This section reports on a search among 13 crystals of three elements for one with a formation energy of -1.029 eV/atom, with a tolerance of 0.100 eV/atom. Each candidate is calculated in turn with MACE-MPA-0+D3(BJ) in MACE 0.3.16. The candidates and their volumes per atom, as known from earlier calculations, are summarised below.

```
candidate  structure  volume per atom (Å³)
NbCuS3           R3c                17.784
In5Sb2As3        R3m                31.129
Hf2In2O7        C2/m                15.269
LiHO          P4/nmm                 8.872
Sr2PbO4       I4/mmm                16.351
MgSiO3           R-3                 8.842
Bi2I3Br3          Cm                39.976
GaPO4            I-4                15.072
SnSiO4        Pmn2_1                10.061
Sn4TeS7         P3m1                23.567
KTaO3            R3m                12.880
ZrHf2S6        P-3m1                21.750
NaLiS2         P-6m2                18.418
```

Within crystals of three elements, earlier results suggest that the formation energy is mostly higher where the volume per atom is larger. The candidates are chosen with this in mind.

1. The search started from Hf2In2O7, for which the calculated formation energy is -2.703 eV/atom.
2. Because the result is too low, a candidate with a larger volume per atom followed, namely In5Sb2As3 with 31.129 Å³. The calculated value is -0.103 eV/atom.
3. Joining the last two results by a straight line gives a volume per atom of about 25.480 Å³ for the target. Among those left, Sn4TeS7 (23.567 Å³) is nearest, and its result was -0.473 eV/atom.
4. Since the value exceeds the target, the next candidate was chosen with a smaller volume per atom. This is NaLiS2, at 18.418 Å³, and the result was -0.977 eV/atom.

This crystal meets the requirement, and the search is accordingly closed.